Target: an electron affinity of 3.650 eV for ZnCdCl4 (single layer), within 0.010 eV. Variable: biaxial strain in its plane. Method: r2SCAN in VASP 6.6.1. The crystal structures were relaxed beforehand with PBE. The available settings are limited to 0, +0.5, +1 and +2 %.

The first run, at 0 %, gives 3.550 eV. The first run used the setting at one end of the range, and its value came out too low. That leaves only the settings on one side, so +0.5 % is tried next. It gives 3.597 eV. From a straight line through the two latest results, the target is expected near +1.06 %. At +1 %, the nearest setting available, the result is 3.644 eV. This meets the target of 3.650 eV within tolerance, so no further runs are needed.